# ZrTiH2 (Pm): control of the mean nearest-neighbour distance by variation of the share of Zr replaced by Hf

The question addressed here is which share of Zr replaced by Hf yields a mean nearest-neighbour distance of 1.918 Å for ZrTiH2 (Pm), within 0.001 Å. It is answered by PBE calculations in VASP 6.6.1. The set of settings for which runs are possible is limited to 0, 33.3, 66.7 and 100 %.

The search is started at 33.3 %, which yields 1.921 Å.

A second run is required because the first value lies above the target and a single point does not indicate the direction. At 100 %, 1.913 Å is obtained.

The last two runs define a straight line that meets the target near 58 %. The closest setting that can be used is 66.7 %, which gives 1.918 Å.

Since the deviation from 1.918 Å is within the tolerance, this setting was accepted and the search was terminated after three runs.